A crystal with the wanted formation energy, picked from crystals that contain beryllium

Goal: find which of 9 crystals that contain beryllium has a formation energy of -1.016 eV/atom, within 0.040 eV/atom. We calculate the formation energy one candidate at a time with r2SCAN+D4 in the unnamed plane-wave code. Earlier calculations give the volume per atom for all candidates, collected in this table.

```
candidate    structure  volume per atom (Å³)
BeCd5Te4Se2       P3m1                  30.6
BeInN           P2_1/c                  13.2
Be4S3O           P-43m                  12.1
Be4SO3           P-43m                   8.5
Be2InCuS4        I-42m                  17.4
Be2GaCuS4        I-42m                  16.2
LiBeN           P2_1/c                   8.3
ZnBe3TeSe2S         Cm                  18.9
KBeN              Cmce                  13.4
```

The choice is guided by earlier results for crystals that contain beryllium, where a larger volume per atom mostly came with a higher formation energy. The first run is Be2InCuS4, giving -0.951 eV/atom. The last result is above the target, so the search moves to a smaller volume per atom. Be2GaCuS4, with 16.2 Å³, gives -1.015 eV/atom. So this crystal is the one the search was after. Done after two runs.